A target elastic constant C12 among crystals of space group R-3m

To find a crystal with an elastic constant C12 of 66.9 GPa, within 4.0 GPa, among 10 crystals of space group R-3m, we calculate the elastic constant C12 of the candidates one by one, with PET-OMat-S in UPET.

The table below gives the mean nearest-neighbour distance of the candidates, as found in earlier calculations.

```
candidate   mean nearest-neighbour distance (Å)
InBiTe2                                    3.23
Al4NiRu                                    2.48
LiAl2AuPd4                                 2.59
MnCo3                                      2.45
Co2NiIr                                    2.52
Y2CN                                       2.48
MnCo2Ni2                                   2.48
ScTlSe2                                    2.88
CrFe3                                      2.47
Li4InAgSi2                                 2.66
```

In earlier results for crystals of space group R-3m, the mean nearest-neighbour distance and the elastic constant C12 mostly move in opposite directions: a larger mean nearest-neighbour distance tends to come with a lower elastic constant C12. This informs which candidate we take.

The first candidate is InBiTe2, and its elastic constant C12 comes out as 10.5 GPa.

Since the value is too low, we pick a candidate with a smaller mean nearest-neighbour distance. That is ScTlSe2, at 2.88 Å, which yields 22.6 GPa.

That is too low, so we turn to a crystal with a smaller mean nearest-neighbour distance: Li4InAgSi2, whose mean nearest-neighbour distance is 2.66 Å. It gives 31.3 GPa.

The result falls short of the target. Next comes CrFe3, with a smaller mean nearest-neighbour distance of 2.47 Å, and it gives 65.4 GPa.

The search is complete after four runs, since this crystal meets the requirement.